Progress on matching a set longitudinal speed of sound among crystals of four elements

Which of 10 crystals of four elements has a longitudinal speed of sound of 4.7 km/s, within 0.1 km/s? To answer this, we calculated the longitudinal speed of sound of the candidates one at a time, with SevenNet-0 in SevenNet.

Earlier calculations have already given the volume per atom for every candidate, and these values are collected in the following table.

\begin{tabular}{lrr}
\hline
candidate & structure & volume per atom (Å³) \\
\hline
AlIn2SbAs2 & Imm2 & 29.6 \\
LuFeAg2O4 & C2/m & 14.4 \\
SrCaTa2O6 & Amm2 & 12.6 \\
Zn2Co3Ni3C2 & R-3m & 10.6 \\
AlGaCdSe4 & I-4 & 26.9 \\
Ca2VFeO6 & P4/mmm & 11.5 \\
Li2Ga2TeSe3 & C2 & 25.6 \\
Zn4Te2SeS & C2/m & 21.1 \\
FeCo2MoP2 & P-62m & 11.6 \\
AlIn2As2P & I-4m2 & 26.3 \\
\hline
\end{tabular}

Earlier results for crystals of four elements show that those with a larger volume per atom mostly have a lower longitudinal speed of sound, and this was used to guide the choice of candidates.

For AlIn2As2P, the first candidate, the longitudinal speed of sound turned out to be 4.5 km/s. That was lower than wanted, so the search continued with Li2Ga2TeSe3, which has a smaller volume per atom at 25.6 Å³. Its result was 3.3 km/s. Against our expectation, Li2Ga2TeSe3 took us further from the target, which shows that the volume per atom is not the only factor involved. The search went on nonetheless. Since the value lay below the target, the next candidate was LuFeAg2O4, which has a smaller volume per atom of 14.4 Å³, and its calculation returned 4.7 km/s. This is the crystal that was sought, so the search ended here after three runs.